Calculations with PET-OMAD-S in UPET 0.3.1 are used to find the strain along [010] under uniaxial stress at which HfTiCN (Cm) has a volume per atom of 10.66 Å³, within 0.01 Å³. Only the settings -1.5, -0.75, 0, +0.75 and +1.5 % are supported for runs.

A first calculation at -0.75 % gives 10.71 Å³.

It is known that stretching a crystal usually gives it more volume. As the value so far is too high, -1.5 % is the appropriate next setting. It yields 10.66 Å³. This is within the tolerance of the target, and the search ends after two runs.